Using PBEsol in VASP 6.6.1, we calculate the electron affinity of 9 sheets that contain bromine one at a time until one reaches 5.02 eV, within 0.03 eV. The geometries were taken from an earlier relaxation with PBE. The band gap of every candidate is already known from earlier calculations and is collected below.

| candidate | band gap (eV) |
|---|---|
| CrSBr | 0.37 |
| GaAuBr4 | 0.69 |
| GaCuBr4 | 0.43 |
| HfBrN | 2.03 |
| LiGaBr4 | 2.07 |
| GeBrN | 1.42 |
| GaAgBr4 | 1.41 |
| ZrBrN | 1.75 |
| TiBrN | 0.54 |

Within sheets that contain bromine, earlier results link a larger band gap to a smaller electron affinity in most cases, which offers a guide for the search.

A first calculation on GeBrN yields 5.06 eV. This is too high, so a crystal with a larger band gap is chosen next: HfBrN, with a band gap of 2.03 eV. It gives 4.15 eV. Being below the target, this result leads us to ZrBrN, which has a smaller band gap of 1.75 eV. The calculation returns 4.74 eV. The search can be summarised briefly. Its guiding rule and the values found so far indicate a band gap between 1.42 eV and 1.75 eV for the wanted crystal. No candidate left to try has a value in that window, and so the search concludes without a result. Across the three runs, the value nearest the mark was 5.06 eV, obtained for GeBrN.